We searched for the biaxial strain in the (0001) plane that brought the strain normal to the plane of Sn2SeS3 (R-3m) to −1.1 %, within 0.1 %, using r2SCAN calculations in the unnamed code. Runs were limited to -2.4, -1.2, +1.2 and +2.4 %, and the answer was sought among these settings only.

We started at −1.2 %, which gave 0.5 %. So far the value had been too high. It is established that a crystal that is stretched in a plane usually gets thinner across it, so +1.2 % was chosen for the next run, and it gave −0.5 %. A straight line through the last two runs reached the target at about +2.6 %. The nearest available setting was +2.4 %, which gave −1.1 %. This met the requirement, and no further runs were made.